## Value of share of In replaced by Ga giving a required band gap for In2O3 (Pbcn)

For In2O3 (Pbcn), the share of In replaced by Ga is varied until the band gap is 1.25 eV within 0.07 eV. All runs use LDA in SIESTA 5.4.2. All calculations used structures relaxed earlier with PBE. The available settings are limited to 0, 37.5, 50, 75 and 100 %.

The search starts at 75 %, with a result of 1.47 eV. This is too high, and one run does not show which way to go. A second run at 37.5 % gives 0.96 eV.

By a straight line through the last two runs, the target lies near 59 %. At 50 %, the nearest available setting, the result is 1.29 eV. This meets the target within the tolerance. The search ends after three runs.